## Screening crystals that contain sulfur for a given volume per atom

The aim is to find which of 11 crystals that contain sulfur has a volume per atom of 26.93 Å³, within 0.30 Å³. The volume per atom is calculated for one candidate at a time, with PET-OMat-S in UPET 0.3.1.

The candidates and their known mean atomic masses are listed below.

| candidate | mean atomic mass (u) |
|---|---|
| Mg2Cd3SeS4 (Imm2) | 59.3 |
| Mg4SnSe3S2 (R-3m) | 51.7 |
| MgZn2Se2S (I-4m2) | 57.5 |
| MgHgS2 (P-4m2) | 72.3 |
| Ti2GaSeS2 (C2) | 51.4 |
| Na2Sb2TeS3 (Cm) | 64.2 |
| Mg2SeS (P4/mmm) | 39.9 |
| Sn2Pb3S7 (I4/mmm) | 90.3 |
| Cs2MnFeS4 (Imm2) | 63.1 |
| Be5Hg2TeS6 (R3m) | 54.7 |
| Mg2Cd4Se3S3 (P3m1) | 69.3 |

Within crystals that contain sulfur, earlier results show a trend. Those whose mean atomic mass is higher mostly have a volume per atom that is larger. This trend guides which candidate is taken next.

1. The first candidate is Mg2SeS. Its volume per atom comes out as 19.38 Å³.
2. A result that is too low calls for a higher mean atomic mass. The candidate Na2Sb2TeS3 has 64.2 u. It yields 26.62 Å³.
3. Being below the target, this calls for a candidate with a higher mean atomic mass. Mg2Cd4Se3S3, at 69.3 u, gives 26.97 Å³.

This value is within the tolerance. The search thus ends after three runs with this crystal.